**Adjustment of the density of Bi3Te2Se (P3m1) by variation of biaxial strain in the (0001) plane**

The aim is to find the biaxial strain in the (0001) plane at which the density of Bi3Te2Se (P3m1) reaches 8.419 g/cm³, within 0.009 g/cm³. This is determined by calculations with PBE+D3(BJ) in VASP. Of all conceivable settings, runs are possible only at -2.4, -1.6, -0.8 and 0 %.

The search was started at -0.8 %, where a value of 8.364 g/cm³ was obtained.

As the result is too low and stretching a crystal usually lowers its density, the search was moved accordingly. With -1.6 %, 8.422 g/cm³ was obtained. This lies within the tolerance, and the search was completed.